Searching crystals that contain silicon for a chosen formation energy

Which of 15 crystals that contain silicon has a formation energy of -0.5391 eV/atom, within 0.0700 eV/atom? We calculate the formation energy with LDA in VASP, one candidate at a time.

The mean nearest-neighbour distance of each candidate is known from earlier calculations and is listed below.

```
candidate           mean nearest-neighbour distance (Å)
Au2HgSiTe4 (I-42m)                               2.6201
TiSiGe (C2/c)                                    2.5449
SiGePb2O6 (Cm)                                   1.8685
HfTi3Si4 (P2_1/m)                                2.4735
Si2GeO6 (C222)                                   1.6214
TaWSiC (R3m)                                     2.2554
PdPtSi (P-62m)                                   2.4276
Ta3NbSi4 (Pmm2)                                  2.6384
Pd3W3Si2Ge (P-6)                                 2.4306
NiPdPt2Si2 (P-4m2)                               2.3925
CoNi2Si6 (Immm)                                  2.2907
W3Si5Ge (Cm)                                     2.5851
PdPtSi2 (Cc)                                     2.4163
Zr3HfSi4 (Pm)                                    2.5701
GaSi (NiAs type)                                 2.5927
```

Earlier results for crystals that contain silicon show that those with a larger mean nearest-neighbour distance mostly have a higher formation energy. We use this to guide the choice of the next candidate.

The search starts with PdPtSi, which gives -0.7625 eV/atom.

The value falls short of the target, so we go to a larger mean nearest-neighbour distance. For TiSiGe (mean nearest-neighbour distance 2.5449 Å), the result is -0.5784 eV/atom.

Since this is close enough to -0.5391 eV/atom, we have found the crystal and stop here after two runs.